**Finding a target mean nearest-neighbour distance for Al2SbAs (R3m) by varying the share of As replaced by P**

We want to find the share of As replaced by P at which Al2SbAs (R3m) has a mean nearest-neighbour distance of 2.495 Å, allowing 0.008 Å either way. Each run is a calculation with PBEsol in VASP 6.6.1. Runs are available at 0, 33.3, 66.7 and 100 % and at no other settings.

Starting at 0 %, the calculation returns 2.518 Å.

The value from the first run, made at the end of the range, is too high. The remaining settings all lie on one side, so 66.7 % comes next. It yields 2.464 Å.

A straight line through the last two runs reaches the target at about 28 %. The nearest available setting is 33.3 %, which gives 2.480 Å.

This search does not succeed. The neighbouring settings 0 % and 33.3 % give results on either side of the target of 2.495 Å, but both are outside the tolerance. The closer result belongs to 33.3 %, at 2.480 Å. Joining the two results with a straight line, we would expect the target at about 20 %.